The question is which of 9 crystals that contain oxygen has a minimum direct gap of 3.748 eV, to within 0.080 eV. To answer it, we calculate the minimum direct gap candidate by candidate, using HSE06 in the unnamed plane-wave code. The crystal structures themselves come from an earlier relaxation with PBEsol, a separate method.

The mean atomic mass is already known for every candidate. Here it is:

```
candidate          mean atomic mass (u)
LaTaSn2O6 (Pmm2)                     65
Ca3SnO (Pm-3m)                       51
Cs2NaCuO2 (C2/m)                     64
ScAl2BiO6 (R3)                       40
Ba2CaTi3O9 (Cmmm)                    40
BaSrTi2O6 (Cm)                       42
ZrGeO4 (P4/nbm)                      38
SnO2 (P6_222)                        50
TiO2 (P2_1/c)                        27
```

We can use a trend seen in earlier results for crystals that contain oxygen. Those with a higher mean atomic mass mostly have a smaller minimum direct gap, which tells us where to look.

The first candidate is Ca3SnO, which gives 0.350 eV.

To bring the value up, we go to a crystal with a lower mean atomic mass: TiO2, at 27 u. This gives 3.873 eV.

To bring the value down, we go to a crystal with a higher mean atomic mass: ZrGeO4, at 38 u. This gives 5.436 eV.

Here the rule of thumb fails, since ZrGeO4 gives a value further from the target. The mean atomic mass is not all that matters, so we keep searching. We are above the target, which points to a higher mean atomic mass. The next candidate is SnO2, with a mean atomic mass of 50 u, and it gives 3.743 eV.

So the answer is SnO2, with a value of 3.743 eV. That took four runs in all.